The question here is at which pressure the maximum atomic spin moment of MnGaNiPt (F-43m) reaches 3.377 μB, within 0.005 μB. We answer it with PBEsol calculations in FLEUR MaX-R8.1. Runs can be done at 0, 4, 8 and 12 GPa, but not at any setting in between or beyond.

A first calculation at 0 GPa yields 3.476 μB.

The value from the first run, taken at one end of the settings, is too high. Settings on one side are all that is left to try. Next comes 4 GPa, giving 3.440 μB.

A straight line through the last two runs reaches the target at about 11.0 GPa. The nearest available setting is 12 GPa, which gives 3.376 μB.

This result is close enough, so no further runs are needed.

The following table gathers the runs above, listed in the sequence in which they were performed.

| pressure (GPa) | max. spin moment of an atom (μB) |
|---|---|
| 0 | 3.476 |
| 4 | 3.440 |
| 12 | 3.376 |